## Finding the thickness of a film with (111) faces that gives Rb2WCl6 (Fm-3m) its target density of states near the Fermi level

The question for Rb2WCl6 (Fm-3m) is at which thickness of a film with (111) faces its density of states near the Fermi level reaches 1.269 states/eV per atom, within 0.005 states/eV per atom. We answer it with r2SCAN+rVV10 calculations in VASP. The crystal structures had been relaxed beforehand with PBEsol. The choice is restricted to the settings we can actually run, which are 5.7, 11.4, 17 and 22.7 Å.

Starting point: 17 Å, which gives 1.238 states/eV per atom.

Too low so far. One run is not enough to know which way to go, so a second one at 11.4 Å follows, giving 1.266 states/eV per atom. Close enough to the target of 1.269 states/eV per atom, so we are done after two runs.